A crystal with a chosen ionisation energy among films that contain magnesium

Using PBEsol in VASP, the ionisation energy was calculated for one candidate at a time, to find which of 14 films that contain magnesium reaches 5.96 eV, within 0.10 eV. Structures were relaxed with PBE first, and the properties were then calculated on those fixed structures with a different method. The band gap of each candidate is known from earlier calculations and listed below.

```
candidate        crystal structure                     film  band gap (eV)
MgV2O6(010)                   C2/m                    6.9 Å           2.79
Sr2MgB2O6(100)                C2/m                   12.0 Å           3.36
MgZnSe2(11-20)                 R3m                   16.6 Å           1.84
MgF2(001)                     Pa-3                    7.5 Å           5.31
MgSiP2(010)                 Pna2_1                   12.1 Å           1.64
Mg2SiSnN4(100)                 I-4                    4.7 Å           0.72
Mg2Sn(111)            antifluorite                    3.9 Å           0.33
Mg4Te3Se(11-20)               P3m1                   11.3 Å           2.41
Mg6SiGeSn(100)                Imm2                    4.6 Å           0.46
MgTi2O5(001)                  Cmcm                    5.1 Å           2.67
MgCdTe2(11-20)                P3m1                    7.0 Å           2.07
MgSnPb4S6(110)                P2/m                    3.6 Å           0.23
MgZn3O4(10-10)                   –  11 Å, Mg at the surface           1.18
MgS(10-10)                  P6_3mc                    7.0 Å           2.73
```

Earlier results for films that contain magnesium show that those with a larger band gap mostly have a higher ionisation energy. This guides the choice of the next candidate.

The search begins with MgCdTe2(11-20), which gives 5.67 eV.

That is too low, so a crystal with a larger band gap comes next: Mg4Te3Se(11-20), with a band gap of 2.41 eV. It gives 5.87 eV.

So this is the crystal we were after, and no further candidates need checking.